The task is to find the biaxial strain in the (001) plane at which HgPd (P4/mmm) has a mean nearest-neighbour distance of 2.843 Å, to within 0.001 Å. Calculations with WC, run in ABINIT, are used for this. For this question, the available settings are 0, +1.5, +3 and +4.5 % only.

The search starts at +1.5 %. The result there is 2.838 Å. The target is higher than this. A second run, at +4.5 %, is needed to see in which direction to proceed, and it gives 2.825 Å. From a linear estimate based on the last two runs, the target should be reached at roughly +0.3 %. The nearest available setting is 0 %, so the next run is made there. It gives 2.843 Å. The result lies within the tolerance of the target value, and the search stops after three runs.